We look for the biaxial strain in the (0001) plane that gives Ga2In2TeSe3 (P3m1) a minimum direct gap of 0.569 eV, within 0.020 eV, using PBE+D3 calculations in CP2K. Structures were not relaxed with the method used here but earlier, with r2SCAN+D3(BJ). You may choose from -2.4, -1.6, -0.8 and 0 %, and no other settings are possible.

We start at 0 % and obtain 0.286 eV. Since the starting setting was an extreme one and its result came out too low, the search can only move in one direction. Trying −0.8 % gives 0.414 eV. From a linear estimate based on the last two runs, the target lies near −1.77 %. The closest setting we can use is −1.6 %, giving 0.565 eV. Since this is within the tolerance, no further runs are needed. In total the search took three runs.